A search of crystals that contain tin for a given volume per atom

We look for a volume per atom of 31.331 Å³, within 0.900 Å³, among 13 crystals that contain tin. Each candidate gets its own PET-MAD-S 1.6+D3(BJ) calculation in UPET. The table lists the mean atomic mass of each candidate, which is already known:

```
candidate         structure  mean atomic mass (u)
ZnSnN2                 P3m1                  53.0
Sn2SeS3                  Cm                  68.8
GeSnSe2S2                Cm                  68.9
HfSnO4                 Cmmm                  60.2
ZrSn3S8               P-3m1                  58.7
Si4SnC5                 R3m                  29.1
Sr2SnPbF8              P4mm                  54.4
CsSnCl3    cubic perovskite                  71.6
Sn2SeS3              Pmc2_1                  68.8
HfSnSe2S2              P3m1                  86.5
SnBr4                P2_1/c                  87.7
PtSn3S8               P-3m1                  67.3
GeSnSe3S               P3m1                  76.7
```

For crystals that contain tin, mean atomic mass and volume per atom mostly rise together in earlier results. A higher mean atomic mass thus points to a larger volume per atom. This rule is limited to crystals that contain tin.

We start with GeSnSe2S2, which gives 22.913 Å³. This is too low. The next candidate should have a higher mean atomic mass. HfSnSe2S2, at 86.5 u, gives 24.418 Å³. Below target. We move to a higher mean atomic mass and calculate SnBr4, at 87.7 u. This gives 36.187 Å³. The search ends without a match. The results so far and the search rule place the wanted mean atomic mass between 86.5 u and 87.7 u. None of the untried candidates falls in that range. The closest result was 36.187 Å³, for SnBr4.